I want to find which of the 10 crystals that contain arsenic reaches an effective electron mass of 0.34 mₑ, within 0.02 mₑ. To answer this I calculate one candidate at a time with PBEsol in VASP 6.6.1. Earlier calculations give the band gap for each candidate, as follows.

| candidate | band gap (eV) |
|---|---|
| Al8Ga2Sb5AsP4 (C2) | 0.67 |
| Al2AsP (Pm) | 1.18 |
| Al4Ga2As5P (P3m1) | 0.99 |
| Al2Ga4AsP5 (Pmm2) | 1.33 |
| NbAsO4 (Pnna) | 2.41 |
| BaLi2MgAsPO8 (P3) | 4.30 |
| AlGa2In2As2P3 (Cm) | 0.84 |
| Ga4As2BrCl (Pm) | 0.71 |
| SrAsH (R3m) | 0.44 |
| Al5In3Sb2As2P4 (Cm) | 0.54 |

My choice follows a trend from earlier results for crystals that contain arsenic: a larger band gap mostly means a larger effective electron mass. I began with AlGa2In2As2P3. Its effective electron mass comes out as 0.07 mₑ. The value lies below the target, which points to a larger band gap. The next candidate is Al2Ga4AsP5, with 1.33 eV, and it yields 0.36 mₑ. This is the crystal I was looking for, so the search ends here.